The task is to pick out, from 11 films that contain sodium, one with an ionisation energy of 7.271 eV within 0.200 eV. The candidates are calculated singly with HSE06@PBE in GPAW. For the geometry, we relied on structures relaxed earlier with PBE.

Earlier calculations already give the band gap of each candidate, listed below.

```
candidate          crystal structure                    film  band gap (eV)
NaInF4(11-20)                   R-3m                   5.8 Å           6.66
KNaSe(001)                      Pnma                   8.8 Å           2.57
NaLiCl2O8(010)                  Amm2                  10.2 Å           7.39
KNaY2F8(11-20)                     –  8 Å, Na at the surface           8.53
NaBiTe2(11-20)                  R-3m                   6.8 Å           0.93
Na2Nb2SeO5(10-11)                  –  9 Å, Se at the surface           3.80
Na2S(110)               antifluorite                  13.9 Å           3.16
Na2Te(110)                         –  8 Å, Na at the surface           2.57
NaLuO2(001)                 I4_1/amd                  10.1 Å           4.49
NaC(110)                    I4_1/acd                  12.0 Å           4.43
CsNa2BO3(100)                   Pmmn                   5.9 Å           3.18
```

Earlier results for films that contain sodium show that those with a larger band gap mostly have a higher ionisation energy. We use this to guide the choice.

1. Starting with KNaSe(001), we get an ionisation energy of 3.981 eV.
2. The result is below the target, so the next pick has a larger band gap. That is NaInF4(11-20), with 6.66 eV, and it gives 10.783 eV.
3. A linear estimate from the last two results points to a band gap near 4.55 eV. The nearest remaining candidate is NaLuO2(001) (4.49 eV), which gives 5.768 eV.

We are stopping the search at this point. Based on what we have computed and on the rule we followed, the wanted band gap lies somewhere between 4.49 eV and 6.66 eV. None of the candidates still untried sits in that interval. For the record, NaLuO2(001)'s value of 5.768 eV was the closest we got.